### Searching films that contain strontium for a target density of states near the Fermi level

In this example we had 9 films that contain strontium and wanted to find one with a density of states near the Fermi level of 0.96 states/eV per atom, within 0.02 states/eV per atom. We calculated the density of states near the Fermi level with PBE in the unnamed code, one candidate at a time. The mean nearest-neighbour distance of each candidate was already known from earlier calculations. We listed these values in the table below.

```
candidate         crystal structure                     film  mean nearest-neighbour distance (Å)
SrNb2PbO6(100)                I-42m                    8.6 Å                                2.080
SrRuO3(001)                    Pnma                   11.2 Å                                2.064
Sr4PdPb(100)                 Pmn2_1                    5.3 Å                                3.081
Sr2La3C10(110)                    –  14 Å, Sr at the surface                                1.736
SrEuO2(110)                  P4/mmm                   10.3 Å                                2.466
Sr2SnBiP2(110)                 P4mm                    9.4 Å                                2.698
SrZrGa2Ag2(100)                Imm2                    4.3 Å                                2.799
SrAl2GaSi(11-20)              P-3m1                    6.3 Å                                2.641
Sr2Cu6P5(101)                I4/mmm                    4.1 Å                                2.386
```

Among films that contain strontium, a larger mean nearest-neighbour distance had mostly gone together with a higher density of states near the Fermi level in earlier results. This pattern helped us decide which candidate to try.

Our first calculation was for Sr2La3C10(110), which gave 0.23 states/eV per atom.

This was too low, so next we chose a crystal with a larger mean nearest-neighbour distance: SrZrGa2Ag2(100), whose mean nearest-neighbour distance is 2.799 Å. It gave 0.97 states/eV per atom.

This crystal met the target of 0.96 states/eV per atom within the tolerance, so we stopped.